This search looks for the biaxial strain in the (001) plane at which the density of ScInGeSe4 (I-4m2) comes to 5.20 g/cm³, within 0.01 g/cm³. Each run uses PET-MAD-S 1.6 in UPET. Only the values 0, +1, +2 and +3 % can be sampled in the calculations.

The search begins at 0 %, which gives 5.37 g/cm³. The value is too high at this point. We moved to +1 %, since stretching a crystal usually lowers its density. The new value is 5.29 g/cm³. The last two runs, joined by a straight line, point to about +2.1 %. At +2 %, the nearest available setting, the result is 5.20 g/cm³. This is within the tolerance of the target. The search ends here.